At which share of Mo replaced by Fe does the lattice parameter c of MoC (WC type) come to 2.7919 Å, within 0.0030 Å? We settle this by calculations with PBEsol in GPAW 26.7.0. Calculations are available only at the following settings: 0, 5.56, 12.5 and 25 %.

At 12.5 %, the first run gives 2.7750 Å. Since the result is too low and one point says nothing about the trend, we add a run at 5.56 %. It gives 2.7924 Å. This is within the tolerance, so the search ends here after two runs.